## Searching films that contain silicon for a given density of states near the Fermi level

For 14 films that contain silicon I look for a density of states near the Fermi level of 0.597 states/eV per atom, allowing 0.020 states/eV per atom. The density of states near the Fermi level is calculated in VASP with r2SCAN, one candidate after another. For each candidate, the table gives its mean nearest-neighbour distance from earlier calculations.

| candidate | crystal structure | film | mean nearest-neighbour distance (Å) |
|---|---|---|---|
| TiSi(010) | Cmmm | 8.3 Å | 2.63 |
| CaSiGe(11-20) | R3m | 5.8 Å | 2.61 |
| ZrIr2MoSi2(100) | Pmn2_1 | 5.7 Å | 2.46 |
| Si7C(100) | C2/m | 3.7 Å | 2.15 |
| CoNiSi2(010) | Pmc2_1 | 17.3 Å | 2.24 |
| MoSiGe(010) | Fdd2 | 11.0 Å | 2.50 |
| TiIrSi2(001) | P2_1/m | 12.0 Å | 2.41 |
| NiRuSi(10-10) | P-62m | 11.5 Å | 2.37 |
| BaPtSi3(100) | I4mm | 4.4 Å | 2.62 |
| NiPdSi2(010) | Pmn2_1 | 10.7 Å | 2.33 |
| NbSi2(0001) | P6_422 | 11.0 Å | 2.58 |
| Ti2SiGe(100) | C2/m | 8.7 Å | 2.63 |
| PdPtSiGe(100) | Pmn2_1 | 3.6 Å | 2.42 |
| NiIrSi2(100) | Pmn2_1 | 5.2 Å | 2.29 |

For films that contain silicon, earlier results show that a higher density of states near the Fermi level mostly comes with a larger mean nearest-neighbour distance. This guides my choice among the candidates. For CoNiSi2(010), the first candidate, the result is 0.367 states/eV per atom. Too low. I therefore pick ZrIr2MoSi2(100), whose mean nearest-neighbour distance is larger at 2.46 Å, and obtain 0.658 states/eV per atom. A linear estimate from the last two results places the target near a mean nearest-neighbour distance of 2.41 Å. The closest remaining candidate is TiIrSi2(001) (2.41 Å). It gives 0.505 states/eV per atom. Drawing a straight line through the two latest results, I expect the target at a mean nearest-neighbour distance of roughly 2.44 Å. Among those left, PdPtSiGe(100), at 2.42 Å, is nearest, and I obtain 0.589 states/eV per atom. The search is complete after four runs, since this is the crystal sought.